The question addressed here is at which biaxial strain in the (010) plane the minimum direct gap of Sr4ZrTi3O12 (Pmmm) reaches 2.13 eV, within 0.01 eV, and calculations with VASP at the PBEsol level are used to answer it. It should be kept in mind that the available settings are limited to -0.5, 0, +0.5 and +1 %.

The search begins at 0 %, where the result is 2.11 eV. This value is too low, and since a single run cannot show which direction to take, a second run is made at +1 %, giving 2.03 eV. The last step went the wrong way, so the next run is made on the other side, at −0.5 %, giving 2.13 eV. The result is therefore close enough to the target, and the search concluded after three runs.